For 8 crystals of space group P3m1 that contain molybdenum, the question is which one reaches a degree of spin polarisation near the Fermi level of 3.55 % within 0.70 %. One candidate after another is calculated with PBEsol, using GPAW. Each candidate's mean atomic mass, known beforehand, is given in the following table.

| candidate | mean atomic mass (u) |
|---|---|
| Co3Ru2Mo | 79 |
| MnCoMo2Ge2 | 75 |
| MnMoAsP | 64 |
| Co2RhMo | 79 |
| Ti4MoAs4C | 60 |
| MnMoSeS | 65 |
| CrW3MoN5 | 77 |
| CoIrMo2 | 111 |

For crystals of space group P3m1 that contain molybdenum, earlier results indicate that the degree of spin polarisation near the Fermi level is mostly higher where the mean atomic mass is higher. This trend guides the choice.

For the first candidate, Co2RhMo, the degree of spin polarisation near the Fermi level comes out as 18.80 %. Because the last result is too high, Ti4MoAs4C is chosen next for its lower mean atomic mass, 60 u. It yields 2.95 %. Since its value falls within the tolerance, this crystal is the one sought.